This search asks at which strain along [11-20] under uniaxial stress the volume per atom of TaNbN2 (P-6m2) reaches 10.727 Å³, within 0.010 Å³. PBEsol calculations in the unnamed plane-wave code answer it. A run is possible at 0, +1.5, +3 and +4.5 %, and at no setting in between or beyond.

The first run, at 0 %, gives 10.644 Å³. The value so far is too low. Since stretching a crystal usually gives it more volume, the search moves to +1.5 %, which gives 10.732 Å³. The result is close enough to the target, and no further run is needed. An interpolation between the runs places the exact value of 10.727 Å³ near +1.41 %.